# Matching a wanted ionisation energy within films with (001) faces

The aim here is to find, among 12 films with (001) faces, one with an ionisation energy of 5.97 eV to within 0.10 eV. Each candidate gets its own PBE0@PBE calculation in GPAW, one after the other. The crystal structures were relaxed beforehand with PBEsol.

We already have the band gap for all candidates from earlier work, as follows.

| candidate | crystal structure | film | band gap (eV) |
|---|---|---|---|
| Zn3SbP5(001) | – | 14 Å, Sb at the surface | 2.62 |
| Ba2HfO4(001) | I4/mmm | 6.7 Å | 4.61 |
| MgWO4(001) | P2/c | 7.4 Å | 5.34 |
| RbSO2F(001) | P2_1/m | 20.4 Å | 6.44 |
| AlN(001) | rock salt | 10.1 Å | 5.14 |
| Al4GeO8(001) | C2/m | 15.1 Å | 4.63 |
| BaSeS3(001) | P2_1/m | 13.6 Å | 2.72 |
| Li2CO3(001) | C2/c | 8.4 Å | 7.49 |
| Ba2PbO4(001) | I4/mmm | 6.6 Å | 3.29 |
| Si3Ge(001) | P2/m | 20.1 Å, H-capped | 1.83 |
| ZrGeO4(001) | I4_1/a | 10.5 Å | 6.66 |
| KAgSiO3(001) | C2/c | 7.5 Å | 4.60 |

Earlier results for films with (001) faces show that those with a larger band gap mostly have a higher ionisation energy. We use this to guide the choice.

The first candidate is Li2CO3(001), and it gives 7.93 eV. To bring the value down to the target, we chose a crystal with a smaller band gap, namely AlN(001) at 5.14 eV. The result is 6.00 eV. That matches the target of 5.97 eV, so this crystal is our answer and the search is done.